### Screening of sodium-doped crystals that contain oxygen for a given gap between filled and empty levels

This section searches 9 sodium-doped crystals that contain oxygen for a gap between filled and empty levels of 3.574 eV ± 0.200 eV. Calculations use r2SCAN in VASP, one candidate at a time. Earlier calculations give the following change in volume per atom for each candidate.

| candidate | crystal structure | defect | change in volume (%) |
|---|---|---|---|
| KNO3 | R3m | Na-doped, cell of 35 atoms | -3.02 |
| ZnO | wurtzite | Na-doped, cell of 36 atoms | 0.93 |
| Si2N2O | Cmc2_1 | Na-doped, cell of 30 atoms | 1.62 |
| BaSr7Ti8O24 | Pm-3m | Na-doped, cell of 40 atoms | -0.41 |
| Ca3GeO | Pm-3m | Na-doped, cell of 40 atoms | -0.52 |
| Ag3SO4F | P-43m | Na-doped, cell of 36 atoms | -0.79 |
| HfSiO4 | I4_1/amd | Na-doped, cell of 36 atoms | 2.27 |
| KLaHf2O6 | I-42m | Na-doped, cell of 40 atoms | -0.57 |
| K2CaC2O6 | R-3m | Na-doped, cell of 44 atoms | -0.73 |

In earlier results for sodium-doped crystals that contain oxygen, change in volume per atom and gap between filled and empty levels mostly move in opposite directions: a larger change in volume per atom means a smaller gap between filled and empty levels. This informs which candidate is tried.

The search starts with Na-doped Ag3SO4F, which gives 1.285 eV. The result falls short of the target. The next choice, Na-doped KNO3, has a smaller change in volume per atom of -3.02 % and gives 3.462 eV. This crystal fits the search, which ends after two runs.